Which of the crystals of three elements has the effective electron mass we want?

Among 10 crystals of three elements, the aim is one with an effective electron mass of 0.543 mₑ, give or take 0.020 mₑ. The effective electron mass is calculated with GLLB-SC in GPAW for one candidate after another. Structural relaxation was done beforehand, with r2SCAN. For every candidate, the minimum direct gap is known from previous calculations:

| candidate | structure | minimum direct gap (eV) |
|---|---|---|
| Cs2PtC2 | P-3m1 | 2.733 |
| LiGaTe2 | I-42d | 2.883 |
| Rb2SnBr6 | Fm-3m | 2.811 |
| Si3GeO8 | Pmmm | 6.603 |
| Y2CdS4 | spinel | 2.523 |
| Zn8Se3S5 | P3m1 | 2.597 |
| Ga2InP3 | P3m1 | 1.812 |
| Si5Ge7N16 | P1 | 5.219 |
| ScTaO4 | I-4m2 | 5.459 |
| Hf3TiO8 | I-42m | 5.803 |

Previous results offer a hint for crystals of three elements: where the minimum direct gap is larger, the effective electron mass is mostly larger too.

A calculation for Cs2PtC2 opens the search and yields 0.410 mₑ. Below the target, then. Next in line is LiGaTe2, chosen for its larger minimum direct gap of 2.883 eV, and it gives 0.545 mₑ. This is the crystal the search was looking for, found after two runs.